Among 12 sheets that contain gallium, we searched for one with a minimum direct gap of 1.791 eV to within 0.080 eV. Each candidate was calculated in turn with r2SCAN+D3(BJ) as implemented in VASP.

For each candidate, the mean nearest-neighbour distance has been calculated previously. The values are collected below.

\begin{tabular}{lrr}
\hline
candidate & form & mean nearest-neighbour distance (Å) \\
\hline
Ga4SeS3 & single layer & 2.347 \\
GaSe & turned 180°, Se over a hollow & 2.445 \\
GaInSe2 & turned 180°, Se over Se & 2.555 \\
Ga2In2SeS3 & 2 layers & 2.387 \\
Ga4In2Se3S3 & single layer & 2.406 \\
Ga3InSe4 & 2 layers & 2.474 \\
Ga2TeS & single layer & 2.463 \\
GaTeCl & 2 layers & 2.330 \\
GaTlTeSe & 2 layers & 2.658 \\
GaSb3Te2Se4 & single layer & 2.730 \\
GaIn3Se4 & single layer & 2.571 \\
Ga3In3Se4S2 & 2 layers & 2.472 \\
\hline
\end{tabular}

Among sheets that contain gallium, a larger mean nearest-neighbour distance mostly goes with a smaller minimum direct gap, according to earlier results. We use this to guide the search.

The first candidate was Ga2In2SeS3, with a minimum direct gap of 1.974 eV.

The value was too high. The next candidate, Ga4In2Se3S3, has a larger mean nearest-neighbour distance of 2.406 Å, and it gave 2.472 eV.

For Ga4In2Se3S3, the result went in the wrong direction. The mean nearest-neighbour distance alone therefore does not settle the outcome. To lower the result, the next candidate needed a larger mean nearest-neighbour distance. GaInSe2, with 2.555 Å, gave 1.691 eV.

Since the value was below the target, we chose a crystal with a smaller mean nearest-neighbour distance. The choice was Ga3InSe4, at 2.474 Å, which gave 1.800 eV.

It is therefore the crystal that was looked for. The search required four runs.